**Finding a set formation energy among crystals that contain cadmium**

Aim: find which of 9 crystals that contain cadmium has a formation energy of −0.40 eV/atom, within 0.07 eV/atom. The formation energy is calculated with SevenNet-0 in SevenNet, one candidate at a time.

For each candidate, earlier calculations provide the volume per atom. These values are listed below.

| candidate | volume per atom (Å³) |
|---|---|
| Cd7Te4Se2S (Cm) | 32.90 |
| CdPbF4 (R-3m) | 15.71 |
| CdAl2O4 (spinel) | 10.86 |
| CdSO4 (Pmn2_1) | 13.07 |
| Cd2Pb3Te4Se (Cm) | 31.75 |
| SrDyCdSbO6 (F-43m) | 14.57 |
| CdSn2Pb3S6 (Cmmm) | 25.37 |
| GaCd2AuO4 (Aem2) | 15.80 |
| Cd3SnO (Pm-3m) | 21.04 |

Earlier results for crystals that contain cadmium show a trend. Those with a larger volume per atom mostly have a higher formation energy. This guides the choice of candidates.

1. Start with CdSO4. The run gives −1.40 eV/atom.
2. This is too low. The next choice is CdSn2Pb3S6, whose volume per atom is larger, at 25.37 Å³. It gives −0.49 eV/atom.
3. The last result is too low, so the search moves to a larger volume per atom. Cd2Pb3Te4Se (31.75 Å³) gives −0.41 eV/atom.

This crystal meets the target. The search is complete.